The question here is at which biaxial strain in the (001) plane the minimum direct gap of HfSi5N8 (I-4) reaches 3.219 eV, within 0.020 eV. I answered it with PBEsol calculations in VASP 6.6.1. I could run the calculations only at the following settings: 0, +1, +2 and +3 %.

A first run at 0 % resulted in 3.411 eV. At the extreme setting used first, the result came out too high. This left settings on one side only, and the following run, at +1 %, gave 3.354 eV.

According to a linear estimate, the target lies at about +3.4 %. The run at +3 %, as close to this as the settings allow, gave 3.032 eV. A straight line through the last two runs reaches the target at about +1.8 %. The nearest available setting is +2 %, and it gave 3.213 eV. With this value inside the tolerance, I ended the search, having made four runs.

I list the runs here in the order in which they were performed.

```
strain (%),minimum direct gap (eV)
0,3.411
1,3.354
3,3.032
2,3.213
```